One by one, 10 crystals that contain gallium are calculated with r2SCAN+D3(BJ) in the unnamed code, with the goal of finding a bulk modulus of 164.59 GPa within 7.00 GPa.

Earlier calculations provide the volume per atom for all of the candidates, summarised in the table that follows.

| candidate | structure | volume per atom (Å³) |
|---|---|---|
| ScGaAu2O4 | P-3m1 | 12.75 |
| YScGaN3 | P3m1 | 11.63 |
| ScAlGa4N6 | Cm | 11.58 |
| GaInSb2 | R3m | 31.52 |
| Ga2TeSe | R3m | 27.36 |
| Sc3GaIn2N6 | R3 | 13.99 |
| Al2Ga3InN6 | C2/m | 9.50 |
| ScGa2N3 | Cm | 12.24 |
| Sr6GaN5 | P6_3/mcm | 20.57 |
| Ga4Se3S | P3m1 | 23.81 |

Within crystals that contain gallium, earlier results link a larger volume per atom to a lower bulk modulus in most cases, which offers a guide for the search.

A first calculation on Sc3GaIn2N6 yields 147.37 GPa. That falls short of the target, which points to a smaller volume per atom. The next candidate is ScGa2N3 (12.24 Å³), and it yields 175.91 GPa. A straight line through the last two results puts the target at a volume per atom of about 12.93 Å³. Among the remaining candidates, ScGaAu2O4 comes nearest, at 12.75 Å³, and it gives 165.35 GPa. The search thus ends with this crystal, which matches the target of 164.59 GPa within the tolerance. In total it took three runs.